### Search over share of Se replaced by S for a given electronic permittivity of TaCu3Se4 (P-43m)

This part of the data set records a search for the share of Se replaced by S that brings the electronic permittivity of TaCu3Se4 (P-43m) to 7.37, to within 0.05, using calculations with PBEsol in the unnamed code. Calculations in this data set can be run only at 0, 25, 50, 75 and 100 %, and no intermediate settings are available.

Starting at 25 %, the value obtained is 7.28. The value is below the target. Since one run alone does not tell in which direction to go, a second one follows at 0 %, giving 7.52. No available setting gives a result within the tolerance of the target. The two neighbouring settings 0 % and 25 % bracket 7.37, and the closer of them, 25 %, gives 7.28. A straight line between their results would reach the target at about 16 %.